Which of 10 crystals that contain sodium has a minimum direct gap of 5.05 eV, within 0.10 eV? We calculated the minimum direct gap one candidate at a time with HSE06@PBE in GPAW. We took structures that had already been relaxed with r2SCAN.

Below, each candidate is shown with its known mean atomic mass.

\begin{tabular}{lrr}
\hline
candidate & structure & mean atomic mass (u) \\
\hline
Na2ZnBr4 & Pnma & 61.57 \\
Na2HgI4 & I-4 & 107.74 \\
Na5H7Se4O18 & P-1 & 21.35 \\
NaCdCO3F & P-6m2 & 30.63 \\
NaH & rock salt & 12.00 \\
NaPF6 & Fm-3m & 20.99 \\
NaAu3S2 & C2/m & 113.00 \\
NaReO4 & I4\_1/a & 45.53 \\
NaLiO2 & P6\_3/mmc & 15.48 \\
Na2MgC2O6 & R-3 & 17.30 \\
\hline
\end{tabular}

For crystals that contain sodium, earlier results show a smaller minimum direct gap mostly where the mean atomic mass is higher, so this trend guides the search. For Na2MgC2O6, the first candidate, the minimum direct gap is 6.78 eV. This is too high, so we turned to a crystal with a higher mean atomic mass: NaReO4, whose mean atomic mass is 45.53 u, gives 5.18 eV. Too high, so a higher mean atomic mass was needed next. Na2ZnBr4, with a mean atomic mass of 61.57 u, yields 5.02 eV. With this the target of 5.05 eV is met within the tolerance, and this crystal is the answer.